The task was to find, by calculation with PBE in VASP, the biaxial strain in the (100) plane at which YScInN3 (I4mm) has a density of 6.09 g/cm³ within 0.01 g/cm³. Keep in mind that we can run it at -3, -2, -1 and 0 %, and at no other setting.

Starting at -1 %, the result was 6.18 g/cm³.

Up to now the value is too high. It is known that stretching a crystal usually lowers its density. Following that, the search moves on to 0 %, where the result is 6.09 g/cm³.

That meets the target within the tolerance, so there was no need to go further. In all, the search used two runs.